### Screening of crystals that contain gold for a target elastic constant C12

This search looked for a crystal among 11 crystals that contain gold with an elastic constant C12 of 261.02 GPa, within 3.00 GPa. The elastic constant C12 was computed one candidate at a time, with PET-OMAD-S in UPET 0.3.1. Before the search, the volume per atom of each candidate was collected from earlier calculations:

```
candidate     structure  volume per atom (Å³)
NaAu4Sb2           R-3m                  21.7
AuSn3        Cu3Au type                  23.7
In2Ag3Au3         P-6m2                  17.8
Nb7Au             Im-3m                  17.4
AuBS2             I-42d                  15.6
AuPd2Te6          P-31m                  24.3
BaGaAu4          P6/mmm                  22.6
Cs2AuPBr6        P4/mmm                  30.5
ScAuSi     half-Heusler                  19.1
InCuAu2           P-6m2                  17.0
LuAuSn     half-Heusler                  23.6
```

Since earlier results for crystals that contain gold mostly paired a larger volume per atom with a lower elastic constant C12, this was used to decide which candidate to try. The search began with LuAuSn. Its elastic constant C12 came out as 66.91 GPa. This was too low, so a crystal with a smaller volume per atom was chosen next: AuBS2, whose volume per atom was 15.6 Å³. It gave 260.21 GPa. This crystal was therefore the one sought, found after two runs.